Calculations with r2SCAN in GPAW, made for one candidate at a time, are used to identify which of 12 films with (010) faces that contain sulfur has an electron affinity of 4.8 eV, within 0.1 eV. The following table lists the band gap of each candidate, known from earlier calculations.

```
candidate	crystal structure	film	band gap (eV)
Cd5HgS6(010)	Cm	6.3 Å	1.9
Cu2SnS3(010)	Cc	17.5 Å	0.2
Sn2Pb3S5(010)	C2/m	11.7 Å	1.5
CdBiS2Br(010)	C2/m	8.0 Å	2.3
NaHS(010)	P2_1/m	9.0 Å	3.8
Cu2GeS3(010)	Cc	16.7 Å	0.7
CuAsS(010)	Pnma	5.6 Å	1.1
MgPbS2(010)	Pmmn	11.4 Å	1.9
AlGaS3(010)	Cc	9.6 Å	2.4
Zn3SeS2(010)	Imm2	5.8 Å	2.5
BaCSNCl(010)	P2_1/m	7.0 Å	4.3
SrSO3(010)	P2_1/m	5.3 Å	4.7
```

For films with (010) faces that contain sulfur, earlier results indicate that the electron affinity is mostly smaller where the band gap is larger. This trend guides the choice.

As a starting point, SrSO3(010) is calculated, giving an electron affinity of 1.3 eV.

This is too low, so a crystal with a smaller band gap comes next: Cu2GeS3(010), whose band gap is 0.7 eV. It gives 4.5 eV.

A linear estimate puts the target at a band gap of about 0.3 eV. Of the remaining crystals, Cu2SnS3(010) is nearest, at 0.2 eV, and it yields 4.8 eV.

The target is met by Cu2SnS3(010), which gives 4.8 eV. In total, three runs were needed.